Problem: among 15 crystals of space group Fm-3m that contain oxygen, find one with a lattice parameter a within 0.030 Å of 7.728 Å. Method: MACE-MPA-0+D3(BJ), in MACE 0.3.16, calculating one candidate after another.

The mean atomic mass is already known for every candidate, as listed below.

| candidate | mean atomic mass (u) |
|---|---|
| Sr2TiPbO6 | 53 |
| KLaSn2O6 | 51 |
| Sr2LuFeO6 | 50 |
| Ba2TaBiO6 | 76 |
| Sr2HfPbO6 | 66 |
| Sr2HfTiO6 | 50 |
| LiLaSn2O6 | 48 |
| RbLiTa2O6 | 55 |
| TiSnPb2O6 | 68 |
| TiCd2SiO6 | 40 |
| BaZr2PbO6 | 62 |
| Ba2TiSnO6 | 54 |
| Sr2NbGaO6 | 43 |
| La2ZnSnO6 | 56 |
| Sr2TiMnO6 | 37 |

Among crystals of space group Fm-3m that contain oxygen, a higher mean atomic mass mostly goes with a larger lattice parameter a, according to earlier results. This helps us choose the next candidate. The first candidate is Sr2HfPbO6, and its lattice parameter a comes out as 8.362 Å. The result is above the target. The next candidate should have a lower mean atomic mass, so we take Sr2NbGaO6 (43 u) and obtain 7.943 Å. Since the value is too high, we look for a lower mean atomic mass. Sr2TiMnO6, at 37 u, gives 7.742 Å. That matches the target of 7.728 Å, and the search is complete.